# Finding the pressure at which AlSb (R-3m) has a desired lattice parameter a

The aim was to find the pressure at which AlSb (R-3m) attained a lattice parameter a of 3.162 Å within 0.005 Å. Calculations were performed with r2SCAN in VASP. Only the settings 0, 2, 4 and 6 GPa were available for the calculations.

We started at 0 GPa and obtained 3.253 Å. It is known that pressure usually shortens the lattice parameters. As the current value was too high, 2 GPa was tried next and yielded 3.217 Å.

Since the last change was in the correct direction but too small, we continued to 6 GPa and obtained 3.160 Å. This value fell within the tolerance, so the search was concluded after three runs.